At which share of Li replaced by Na does the lattice parameter a of LiTaO3 (R-3c) come to 5.177 Å, within 0.020 Å? This is determined by calculations with PBEsol in VASP. No settings other than 0, 25, 50, 75 and 100 % can be run.

Run 1 at 50 %: 5.358 Å.

Since the value is too high and one run does not show the trend, the next run is at 0 %. Result: 5.190 Å. That meets the target of 5.177 Å within the set tolerance, so no further runs are needed.